It is to be determined at which share of Si replaced by Sn the mean nearest-neighbour distance of Si3N4 (P6_3/m) is 1.7262 Å, with a tolerance of 0.0060 Å. HSE06 calculations in VASP are used for this. For this question, results can be obtained at 0, 16.7, 50, 83.3 and 100 % only.

A first run was made at 100 %, giving 2.0240 Å.

The first run was made at an end of the available range, and the value obtained was too high. Only settings on one side therefore remain, and 50 % is used next. A value of 1.8081 Å is obtained.

According to a straight line through the last two points, the target lies at about 31 %. A run at the nearest setting, 16.7 %, yielded 1.7450 Å.

A straight line through the last two runs reaches the target at about 7 %. The nearest available setting, 0 %, was run next and gave 1.7290 Å.

This agrees with the target of 1.7262 Å within the tolerance. The search is therefore completed, after four runs.